A degree of spin polarisation near the Fermi level of 19 %, within 2 %, is the target for a search among 11 crystals of space group P3m1. The calculations use PBE in Quantum ESPRESSO 7.5, one candidate after another.

The volume per atom of each candidate is known from earlier calculations and is listed below.

| candidate | volume per atom (Å³) |
|---|---|
| CoRu | 12.475 |
| InCoAgPd3 | 16.054 |
| AlCoCu | 12.431 |
| CoNiRu2 | 12.603 |
| Co2AgIr | 13.690 |
| HfCrWC3 | 10.578 |
| ZnCd2CuO4 | 14.391 |
| TiCr4CN4 | 8.496 |
| CoCuPt | 13.169 |
| CrW3N4 | 11.585 |
| NiRu | 12.562 |

Among crystals of space group P3m1, a larger volume per atom has mostly gone with a higher degree of spin polarisation near the Fermi level in earlier results, and the search uses this as a guide.

1. First comes AlCoCu. Its degree of spin polarisation near the Fermi level is 54 %.
2. To lower the result, a crystal with a smaller volume per atom is taken: TiCr4CN4 (8.496 Å³). Its result is 16 %.
3. Too low, so the search moves to a larger volume per atom. The choice is HfCrWC3, with 10.578 Å³, which gives 20 %.

The result lies within the tolerance, so this crystal is the one sought. The search took three runs.